Crystals of two elements screened for a target Fermi velocity

Among 11 crystals of two elements, one is sought with a Fermi velocity of 4.704 ×10⁵ m/s, within 0.300 ×10⁵ m/s. Since each Fermi velocity must be calculated with PBEsol in SIESTA, the candidates are taken one by one.

Earlier calculations give the volume per atom for each candidate, as shown below.

| candidate | volume per atom (Å³) |
|---|---|
| LiAg (Cmcm) | 15.97 |
| NiSb (zinc blende) | 22.66 |
| Cd2Au (antifluorite) | 22.38 |
| TaMo3 (Cu3Au type) | 16.21 |
| CuRu (C2/m) | 12.57 |
| In2Rh (P4/mmm) | 21.10 |
| AuSb2 (fluorite) | 26.49 |
| VC (rock salt) | 8.81 |
| Ru3Mo (P-6m2) | 13.89 |
| YIn3 (Cu3Au type) | 23.89 |
| RuMo2 (I4/mmm) | 14.96 |

In earlier results for crystals of two elements, the volume per atom and the Fermi velocity mostly rise together: a larger volume per atom goes with a higher Fermi velocity. This is used to select the next candidate.

The calculation for In2Rh, the first candidate, yields 7.034 ×10⁵ m/s. The value is above the target, which points to a smaller volume per atom. Accordingly, LiAg (volume per atom 15.97 Å³) is calculated and gives 9.624 ×10⁵ m/s. The result for LiAg moved away from the target, against the rule of thumb, so the volume per atom is not all that counts. The search continues. Since the value lies above the target, VC follows, with its smaller volume per atom of 8.81 Å³. It yields 4.817 ×10⁵ m/s. This crystal is therefore the one that was sought, and the search ends here.